**Finding the share of Se replaced by Te that gives Ge4Se3S (Pm) a chosen mean nearest-neighbour distance**

This search looks for the share of Se replaced by Te that gives Ge4Se3S (Pm) a mean nearest-neighbour distance of 2.74 Å ± 0.01 Å. The runs are made with rVV10 in the unnamed code. The available settings are limited to 0, 33.3, 66.7 and 100 %.

At 66.7 %, the first calculation gives 2.61 Å.

The value is too low. A single run gives no direction, so the next try is at 33.3 %. The result is 2.58 Å.

The value moved away from the target, so the direction was wrong. A run on the other side, at 100 %, gives 2.74 Å.

This meets the target of 2.74 Å. The search took three runs.